Maximum zone-centre phonon frequency without LO shift of crystals with the zinc-blende structure that contain germanium: search for a target value

Which of 8 crystals with the zinc-blende structure that contain germanium has a maximum zone-centre phonon frequency without LO shift of 399.9 cm⁻¹ within 8.0 cm⁻¹? Candidates are calculated one after the other with PET-OMAD-S in UPET 0.3.1. Values of volume per atom for each candidate, from earlier calculations, are listed below.

```
candidate  volume per atom (Å³)
GeC                      11.886
TiGe                     23.993
GeSn                     28.514
SiGe                     21.204
PtGe                     21.259
HfGe                     27.222
TaGe                     24.072
GePb                     31.600
```

Earlier results show that maximum zone-centre phonon frequencies without LO shift of crystals with the zinc-blende structure that contain germanium mostly fall as their volumes per atom rise. The choice of candidates follows this.

GeC is calculated first and gives 656.4 cm⁻¹. The result exceeds the target. The next candidate has a larger volume per atom: PtGe (21.259 Å³), which gives 236.2 cm⁻¹. Since the value is below the target, SiGe is chosen next for its smaller volume per atom of 21.204 Å³. It yields 402.7 cm⁻¹. This is the required crystal. The search is complete after three runs.